Search among crystals that contain niobium for a target effective hole mass

Which of 9 crystals that contain niobium has an effective hole mass of 2.881 mₑ, within 0.070 mₑ? Effective hole mass is calculated for one candidate at a time with PBE in GPAW. Input structures: relaxed with PBEsol. The band gap of each candidate is known from earlier calculations:

| candidate | band gap (eV) |
|---|---|
| NbAsO4 (Cmmm) | 0.354 |
| CsLiTaNbO6 (R3m) | 2.768 |
| Na2NbSbO6 (R-3) | 2.716 |
| NaNbSe2 (P6_3/mmc) | 0.523 |
| YNbO4 (I-4m2) | 1.946 |
| ScNbO4 (P-4m2) | 1.876 |
| Nb2B2SO7 (Cm) | 1.113 |
| NbInO4 (Cmmm) | 2.098 |
| TaNb2N5 (Cmc2_1) | 0.901 |

The choice of the next candidate follows a trend seen in earlier results for crystals that contain niobium: a larger band gap mostly comes with a larger effective hole mass.

1. For NbAsO4, the first candidate, the calculation gives 1.510 mₑ.
2. Since the value is below the target, YNbO4 is chosen for its larger band gap (1.946 eV). Result: 2.848 mₑ.

This crystal fits the search, which ends after two runs.